Goal: among 15 crystals that contain barium, find one whose formation energy is -0.87 eV/atom, allowing 0.10 eV/atom either way. We run PBE in GPAW for one candidate at a time. From previous calculations, we already know the mean nearest-neighbour distance of every candidate. They are listed below.

| candidate | structure | mean nearest-neighbour distance (Å) |
|---|---|---|
| Ba2ScTaO6 | Fm-3m | 2.213 |
| Ba2ZrHfSe6 | P-3m1 | 2.867 |
| Ba4SrAl9 | R3m | 3.032 |
| BaCaSn2O6 | Fm-3m | 2.229 |
| BaCaYSbO6 | F-43m | 2.209 |
| BaSc2SnO6 | R32 | 2.063 |
| BaSn2PbO6 | Amm2 | 2.183 |
| BaAl2SnO6 | P4/mmm | 2.037 |
| BaTiTe2H2 | Pmm2 | 2.352 |
| Ba2NbInO6 | P4/mmm | 2.198 |
| BaCaZr2O6 | Cmmm | 2.215 |
| BaSrCd4Sb4 | P2/m | 3.018 |
| BaSb2 | Cmmm | 3.207 |
| BaCu | P6_3/mmc | 2.965 |
| BaSrTi2O6 | Imm2 | 2.064 |

In earlier results for crystals that contain barium, the crystals with a higher formation energy were mostly the ones with a larger mean nearest-neighbour distance, so we use the mean nearest-neighbour distance to guide the search. Starting with BaAl2SnO6, we get -2.15 eV/atom. Since that falls short, we go for a larger mean nearest-neighbour distance. BaTiTe2H2, with a mean nearest-neighbour distance of 2.352 Å, gives -0.64 eV/atom. A linear estimate from the last two results points to a mean nearest-neighbour distance of roughly 2.304 Å. The closest remaining candidate is BaCaSn2O6, at 2.229 Å, which gives -2.10 eV/atom. After three runs, the search ends without a hit. The results and the search rule point to a mean nearest-neighbour distance between 2.229 Å and 2.352 Å for the crystal we are after, and no candidate left on the list sits there. Closest result: BaTiTe2H2, with -0.64 eV/atom.